## Which thickness of a film with (11-20) faces gives MgTe (wurtzite) the required minimum direct gap

The task is to find the thickness of a film with (11-20) faces at which the minimum direct gap of MgTe (wurtzite) reaches 2.71 eV, within 0.01 eV. PBEsol calculations in VASP provide the answer. The available runs cover 6.8, 9.1, 11.4 and 13.7 Å and no settings in between.

At 9.1 Å, the first run yields 2.68 eV. That is too low, and one run does not show which way to go, so the second run uses 11.4 Å. It gives 2.62 eV.

The change goes the wrong way. The next run, at 6.8 Å on the other side, gives 2.71 eV. The result lies within the tolerance, which ends the search after three runs.